**Selecting a crystal by its density from among crystals of two elements**

Among 11 crystals of two elements, one is sought with a density of 3.13 g/cm³, within 0.30 g/cm³. Since each density must be calculated with SVWN5 in VASP 6.6.1, the candidates are taken one by one. The candidates and their known mean atomic mass are as follows.

| candidate | structure | mean atomic mass (u) |
|---|---|---|
| BAs | zinc blende | 42.9 |
| AlN | zinc blende | 20.5 |
| HfO2 | Pca2_1 | 70.2 |
| GaSb | zinc blende | 95.7 |
| EuS | rock salt | 92.0 |
| TiO2 | I4_1/amd | 26.6 |
| NiO | rock salt | 37.3 |
| SnO2 | rutile | 50.2 |
| ZnS | zinc blende | 48.7 |
| PbO | P4/nmm | 111.6 |
| BP | zinc blende | 20.9 |

For crystals of two elements, earlier results indicate that a higher mean atomic mass mostly goes with a higher density, and the choice of candidates is guided by this. The search opens with TiO2. Its density is 4.00 g/cm³. This is too high, so a crystal with a lower mean atomic mass is chosen next: AlN, with a mean atomic mass of 20.5 u. It gives 3.32 g/cm³. The result falls within the tolerance, and the search among the crystals stops here after two runs.